For AlIn2AsP2 (P3m1), the question is which pressure brings the lattice parameter c to 10.138 Å, within 0.010 Å. This is answered by calculations with PET-OMat-S in UPET. Runs are limited to 0, 1.5, 3 and 6 GPa, and no intermediate settings are available.

We begin at 0 GPa, which gives 10.214 Å. So far the value is too high. It is known that pressure usually shortens the lattice parameters. The search therefore moves to 3 GPa, which gives 10.073 Å. The last two results define a straight line that meets the target at about 1.6 GPa. At 1.5 GPa, the nearest setting available, the value is 10.139 Å. This lies within the tolerance, and the search is complete after three runs in total.